**Searching crystals that contain magnesium for a target elastic constant C33**

Which of 14 crystals that contain magnesium has an elastic constant C33 of 263 GPa, within 10 GPa? We calculate the elastic constant C33 with PBEsol in VASP 6.6.1, one candidate at a time.

The formation energy of each candidate is known from earlier calculations and appears below.

```
candidate           formation energy (eV/atom)
Rb2Mg2SbP (P4mm)                        -0.583
MgZnSe2 (R3m)                           -0.922
MgZnCd3Te5 (R3m)                        -0.458
Mg3Zn2CdSe6 (P31m)                      -0.914
MgZnCdTe3 (P6_3mc)                      -0.511
CaMg2Sb2 (P-3m1)                        -0.720
Mg4Sc (I4/m)                             0.027
Mg3CdSeS3 (P3m1)                        -1.169
Mg2Ga3InO8 (R-3m)                       -2.157
Mg6TeS5 (P3m1)                          -1.283
Na2MgF4 (I4/mmm)                        -3.057
Mg4Te3Se (P-4m2)                        -0.908
Mg2SiGeO6 (R3)                          -2.563
Mg4AsCl5 (P-62m)                        -1.461
```

The choice follows a trend seen in earlier results for crystals that contain magnesium. Those with a higher formation energy mostly have a lower elastic constant C33.

We start with Mg3Zn2CdSe6. Its elastic constant C33 comes out as 88 GPa. The value is too low. Next comes Mg2SiGeO6, with a lower formation energy of -2.563 eV/atom, and it gives 318 GPa. A linear estimate points to a formation energy of roughly -2.169 eV/atom. The closest remaining candidate is Mg2Ga3InO8, with -2.157 eV/atom. It yields 310 GPa. The result exceeds the target. We move to a higher formation energy and pick Mg4AsCl5 (-1.461 eV/atom), which gives 89 GPa. No candidate is left to try in the range that matters. The rule guiding the search, together with the results so far, puts the formation energy of the wanted crystal between -2.157 eV/atom and -1.461 eV/atom. The closest value so far is 310 GPa, for Mg2Ga3InO8. The search ends here.